Screening crystals of space group P4mm that contain germanium by Fermi velocity

Target: a Fermi velocity of 2.9 ×10⁵ m/s, within 0.1 ×10⁵ m/s. Candidates: 9 crystals of space group P4mm that contain germanium. Each is calculated in turn with PBE, using VASP. Table: volume per atom for each candidate, from earlier calculations.

| candidate | volume per atom (Å³) |
|---|---|
| IrRuSiGe | 13.846 |
| CoNiSiGe | 12.080 |
| AlCoRuGe | 12.885 |
| PtRuSiGe | 14.584 |
| NiRuSiGe | 12.871 |
| PdRuSiGe | 14.428 |
| NiPtSiGe | 14.195 |
| CoPdSiGe | 13.705 |
| FeCoSiGe | 11.540 |

For crystals of space group P4mm that contain germanium, a larger volume per atom has mostly gone with a higher Fermi velocity in earlier results, and the choice follows this.

The search starts with IrRuSiGe, which gives 4.7 ×10⁵ m/s.

To lower the result, the next crystal has a smaller volume per atom: FeCoSiGe, 11.540 Å³, giving 2.9 ×10⁵ m/s.

This crystal meets the target 2.9 ×10⁵ m/s, and the search ends.